# Tuning the volume per atom of Cd3Te2Se (P3m1) by strain along [1-100] under uniaxial stress

This memo records a search for the strain along [1-100] under uniaxial stress at which Cd3Te2Se (P3m1) reaches a volume per atom of 34.321 Å³, give or take 0.009 Å³. All runs use PBE in CP2K. My runs are limited to -0.5, 0, +0.5 and +1 %.

A first calculation at 0 % yields 34.258 Å³. Status: the value is too low. From physics, stretching a crystal usually gives it more volume. I therefore ran +0.5 % next, which returned 34.316 Å³. The result is within tolerance of the target, so no further runs are needed. Total: two runs.